Using VASP with r2SCAN, we search for the biaxial strain in the (001) plane at which NbH (I4/mmm) reaches an in-plane stress of -4.05 GPa, within 0.40 GPa. Calculations are available only at the following settings: -1.5, -0.75, +0.75 and +1.5 %.

We start at -0.75 % and obtain -2.02 GPa.

The value so far is too high. Since more stretching needs more tensile stress, the next setting should lie on the side this indicates, so we try -1.5 %. It gives -3.97 GPa. The result lies within the tolerance, so no further runs are needed.